**Crystals of space group P-3m1 screened for a given mean nearest-neighbour distance**

It is to be determined which of 13 crystals of space group P-3m1 reaches a mean nearest-neighbour distance of 2.134 Å, with a tolerance of 0.040 Å. The calculations are run one candidate at a time in VASP, with PBEsol. Already available for all candidates is the mean atomic mass, as listed below.

| candidate | mean atomic mass (u) |
|---|---|
| Rb2Al2Sb2O7 | 45 |
| Sc2GaInO6 | 37 |
| LuYN2 | 73 |
| Sn2PbS3 | 90 |
| InAu2BiO4 | 98 |
| SrAl2H2 | 29 |
| CrMoC2 | 43 |
| ScAl2GaO6 | 26 |
| Ni2Pd7Sn2Sb | 102 |
| TiMoC2 | 42 |
| ScIn3O6 | 49 |
| K2AgI3 | 94 |
| Li2ZnO2 | 22 |

Earlier results for crystals of space group P-3m1 show that those with a higher mean atomic mass mostly have a larger mean nearest-neighbour distance. This was used to guide the choice of candidates.

CrMoC2 is calculated first, and its mean nearest-neighbour distance comes out as 2.083 Å. The result is below the target. Rb2Al2Sb2O7, whose mean atomic mass is higher (45 u), is calculated next, and 1.985 Å is obtained. With Rb2Al2Sb2O7, the result moved away from the target instead of toward it. The mean atomic mass is evidently not all that counts, and further candidates are tried. Since the value is too low, a higher mean atomic mass is looked for. LuYN2 (73 u) is chosen and gives 2.388 Å. Following a straight line through the last two results, a mean atomic mass of about 55 u should fit. ScIn3O6, with 49 u, is the nearest remaining and gives 2.118 Å. The search is complete at this point. The crystal sought is this one, found after four runs.